### Selection among crystals of the NiAs type by density

Calculations with PBEsol in the unnamed code are carried out on 9 crystals of the NiAs type, one at a time, to find one with a density of 8.9 g/cm³, within 0.3 g/cm³. For all candidates, the mean atomic mass is available in advance. The values are as follows.

| candidate | mean atomic mass (u) |
|---|---|
| SiN | 21.0 |
| BaO | 76.7 |
| NiGe | 65.7 |
| WS | 108.0 |
| CaO | 28.0 |
| HfSi | 103.3 |
| SrO | 51.8 |
| PtSb | 158.4 |
| NiS | 45.4 |

Among crystals of the NiAs type, a higher mean atomic mass has mostly been found together with a higher density in earlier results, and the search is directed accordingly.

The first calculation is carried out for SrO and yields a density of 5.1 g/cm³. This is too low, so a crystal with a higher mean atomic mass is chosen next: HfSi, with a mean atomic mass of 103.3 u. It gives 8.8 g/cm³. The value agrees with the target of 8.9 g/cm³ within the tolerance, so this crystal is the one being looked for.